Calculations with PBE in SIESTA 5.4.2 are used to find, among 12 crystals of the CsCl type, a crystal whose elastic constant C44 equals 29.64 GPa to within 4.00 GPa. Only one candidate is calculated at a time. For each candidate, the mean nearest-neighbour distance has been obtained in earlier calculations. These values are collected in the table below.

| candidate | mean nearest-neighbour distance (Å) |
|---|---|
| AlPd | 2.66 |
| NbV | 2.75 |
| HfRu | 2.82 |
| TaMo | 2.80 |
| AlNi | 2.51 |
| AlCo | 2.47 |
| AlRh | 2.61 |
| CaLa | 3.70 |
| ScRu | 2.78 |
| LaAg | 3.29 |
| HfCo | 2.74 |
| LuHg | 3.11 |

Among crystals of the CsCl type, earlier results indicate that the elastic constant C44 is mostly lower where the mean nearest-neighbour distance is larger. This trend was used in selecting candidates.

Starting with TaMo, a value of 67.67 GPa is obtained. Since the value is too high, the search moves to a larger mean nearest-neighbour distance. For LuHg, with 3.11 Å, 44.06 GPa is obtained. Assuming a linear relation between the last two points, the target corresponds to a mean nearest-neighbour distance of roughly 3.30 Å. Among the candidates left, LaAg is closest at 3.29 Å, and it yields 28.53 GPa. This is within the tolerance of the target, 29.64 GPa, and this crystal is therefore identified as the one sought. The search ended after three runs.